# Adjusting the pressure to obtain a given density in AlN (wurtzite)

At which pressure does the density of AlN (wurtzite) come to 3.335 g/cm³, within 0.008 g/cm³? I answered this with calculations using PBEsol in VASP 6.6.1. Only 0, 2.5, 5 and 10 GPa can be used as settings.

The first run, at 0 GPa, gives 3.253 g/cm³. The value so far is too low. Since pressure raises the density, I moved to 2.5 GPa, which gave 3.293 g/cm³. A straight line through the last two runs reaches the target at about 5.1 GPa. The nearest available setting is 5 GPa, which gives 3.331 g/cm³. This falls within the tolerance, which ends the search after three runs.